Target: a cohesive energy of 5.07 eV/atom within 0.05 eV/atom. Candidates: 10 crystals that contain germanium. Calculations: AFQMC, the unnamed code, one at a time. Structural relaxation was done separately, with r2SCAN.

Candidates and their known mean atomic mass:

| candidate | structure | mean atomic mass (u) |
|---|---|---|
| Ba2SiGeN4 | I-4 | 53.93 |
| Si4GeC5 | P3m1 | 24.50 |
| Ca2SiGeO6 | Fm-3m | 27.69 |
| Cd2SiGeN4 | I-4 | 47.70 |
| Sr2SiGeN4 | I-4 | 41.50 |
| Ca2SiGeN4 | I-4 | 29.61 |
| ZnGeO3 | R3c | 37.20 |
| AgGeBO4 | I-4 | 36.47 |
| Sr2SiGeO6 | Fm-3m | 37.19 |
| Mg2SiGeN4 | I-4 | 25.67 |

Earlier results for crystals that contain germanium show that those with a higher mean atomic mass mostly have a lower cohesive energy. This guides the choice among the candidates.

1. Starting with ZnGeO3, the cohesive energy comes out as 4.49 eV/atom.
2. Too low. Next candidate, lower in mean atomic mass: Ca2SiGeO6 (27.69 u), with 5.69 eV/atom.
3. The linear estimate for the mean atomic mass is about 32.60 u, and of the remaining candidates Ca2SiGeN4 comes nearest, with 29.61 u. It gives 5.07 eV/atom.

This crystal is the one sought, and the search ends.